## Finding the pressure that gives Pt (fcc) the wanted density

I want to know at which pressure the density of Pt (fcc) comes to 22.242 g/cm³, within 0.070 g/cm³. To find out, I run PBEsol calculations in the unnamed code. The settings at which I am able to carry out runs are 0, 5, 10 and 20 GPa.

I start with a run at 0 GPa and obtain 21.547 g/cm³.
My result is too low at this point. Since pressure raises the density, the next setting should be 5 GPa. It gives 21.908 g/cm³.
The linear estimate from the last two runs puts the target at about 9.6 GPa. The nearest setting I can use is 10 GPa, and there I get 22.245 g/cm³.
That meets the tolerance, and the search is complete.